# Selecting one of the films with (11-20) faces that contain arsenic by its electron affinity

The aim of this search is an electron affinity of 3.43 eV within 0.05 eV among 15 films with (11-20) faces that contain arsenic. The electron affinity of each candidate was calculated individually with PBEsol in VASP 6.6.1. The band gap of each candidate is known from earlier calculations and is listed below.

```
candidate          crystal structure    film  band gap (eV)
ScAlIn2As4(11-20)               P3m1  10.6 Å           1.14
CaAlAs(11-20)                   P3m1   9.9 Å           0.32
AlGa3As2P2(11-20)                R3m   9.8 Å           0.75
Al5AsP2N2(11-20)                 R3m   7.1 Å           1.31
B5Sb2AsP2(11-20)                 R3m   3.4 Å           1.19
PbSbAsO6(11-20)                 P312   5.1 Å           2.81
AlGa3As3P(11-20)                 R3m   7.9 Å           0.99
Ga3As2N(11-20)                  P3m1   3.7 Å           2.07
Ga3Sb2As(11-20)                 P3m1   8.5 Å           0.64
GaIn4As4P(11-20)                 R3m   6.3 Å           0.38
In5As3N2(11-20)                  R3m   5.9 Å           0.33
B3BiSbAs(11-20)                 P3m1   3.7 Å           0.84
B5SbAs4(11-20)                   R3m   6.9 Å           0.30
GaBAs2(11-20)                    R3m   7.4 Å           0.59
Cu2AsBr(11-20)                  P3m1   5.3 Å           0.31
```

To choose among the candidates, I relied on earlier results for films with (11-20) faces that contain arsenic: in these, the electron affinity is mostly smaller where the band gap is larger.

The electron affinity of In5As3N2(11-20), the first candidate, is 4.55 eV.

The value is above the target. Moving to a larger band gap, I calculated Ga3As2N(11-20), whose band gap is 2.07 eV, and found 3.47 eV.

The search therefore ends here, with this crystal as the one sought.